## Mean nearest-neighbour distance of MoSeS (single layer) as a function of strain along the line at right angles to a shortest lattice vector under uniaxial stress

At which strain along the line at right angles to a shortest lattice vector under uniaxial stress does the mean nearest-neighbour distance of MoSeS (single layer) come to 2.437 Å, within 0.001 Å? Calculations with Stillinger-Weber in LAMMPS 22 Jul 2025 are used to answer this. The available settings are limited to -1.5, -0.75, 0, +0.75 and +1.5 %.

The initial run is at +0.75 %. It gives 2.445 Å. So far the result is too high. It is known that stretching a crystal usually moves its atoms apart. This points to 0 % as the next setting, and it gives 2.443 Å.

Fitting a straight line to the last two results puts the target near -2.25 %. The run is made at -1.5 %, the nearest available setting, giving 2.430 Å. The last two runs define a straight line that meets the target at about -0.69 %. Running at the nearest available setting, -0.75 %, gives 2.437 Å. With this result the target of 2.437 Å is met within the tolerance, after four runs in total.